Among 16 crystals of space group R3 that contain nitrogen, we seek one whose minimum direct gap equals 5.4 eV within 0.1 eV, evaluating the candidates one after another with PBEsol in VASP. The volume per atom of each candidate is known from earlier calculations and is listed in the following table.

```
candidate,volume per atom (Å³)
Zr3Ge3N8,12.483
Sc3GaIn2N6,14.015
B6PN5,6.800
AlGa5N6,11.209
Al5InN6,11.198
Mg2Ge2N3Cl3,15.058
Si3Sn3N8,12.146
AlIn2N3,13.659
Ga2BN3,9.335
AlB5N6,6.581
Y2Sc3GaN6,14.084
ScAl5N6,10.986
AlIn5N6,14.512
Ga5BN6,10.273
SrHfC3N6,15.933
Hg2Ge2N3Cl3,17.042
```

Among crystals of space group R3 that contain nitrogen, a larger volume per atom has mostly gone with a smaller minimum direct gap in earlier results, which helped direct the search.

The search starts with Hg2Ge2N3Cl3, for which the minimum direct gap is 0.4 eV. The result is below the target, so B6PN5, with a smaller volume per atom of 6.800 Å³, is calculated next and gives 3.8 eV. With the result too low, the search moves to AlB5N6, whose volume per atom of 6.581 Å³ is smaller, and obtains 5.4 eV. This crystal therefore meets the target of 5.4 eV, which completes the search after three runs.